Among 12 crystals of space group R-3m, we look for a mean nearest-neighbour distance of 2.82 Å within 0.04 Å. Candidates are run one after another, with MS2 in VASP 6.6.1. The table lists the known mean atomic mass of every candidate.

```
candidate    mean atomic mass (u)
CsYS2                       71.48
Bi                         208.98
CaP2C                       28.51
SnPbTe2                    145.28
Sn4As3                      99.94
TiNb3Al4Ru8                 77.69
B6As                        19.97
CuBiF4                      58.09
MgAl                        25.64
Sb                         121.76
GaAgO2                      52.40
AlRu                        64.03
```

In crystals of space group R-3m, a larger mean nearest-neighbour distance mostly goes with a higher mean atomic mass, according to earlier results. This guides the search. The first candidate is SnPbTe2. Its mean nearest-neighbour distance comes out as 3.16 Å. Since the result is too high, the next candidate has a lower mean atomic mass: Sn4As3, at 99.94 u, giving 2.79 Å. The result meets the target of 2.82 Å, so this is our crystal.